# Finding the right mean nearest-neighbour distance among crystals of space group Cm

Using UPET 0.3.1 with PET-OMAD-S+D3(BJ), we calculate the mean nearest-neighbour distance of 9 crystals of space group Cm one at a time until one comes within 0.004 Å of 2.423 Å. Below we list the mean atomic mass, which is already available for all candidates.

| candidate | mean atomic mass (u) |
|---|---|
| GaB4As2N3 | 30.48 |
| MoSeS | 68.99 |
| WMoSe2S2 | 83.64 |
| Mo4Se7S | 80.72 |
| In6SbAsP4 | 84.12 |
| W3MoSe2S6 | 83.15 |
| W4Se7S | 110.02 |
| W2Se3S | 106.11 |
| Ga5SbAs2P2 | 68.22 |

Looking at earlier results for crystals of space group Cm, a higher mean atomic mass usually comes with a larger mean nearest-neighbour distance. The search makes use of this. The first candidate is W2Se3S, with a mean nearest-neighbour distance of 2.449 Å. Since the result is above the target, the next candidate should have a lower mean atomic mass. We pick In6SbAsP4 (84.12 u), which gives 2.547 Å. The outcome for In6SbAsP4 runs against the rule of thumb, so the mean atomic mass cannot be all that matters. We proceed with the remaining candidates. Since the result is above the target, the next candidate should have a lower mean atomic mass. We pick MoSeS (68.99 u), which gives 2.420 Å. This is the crystal we were looking for, so the search stops here.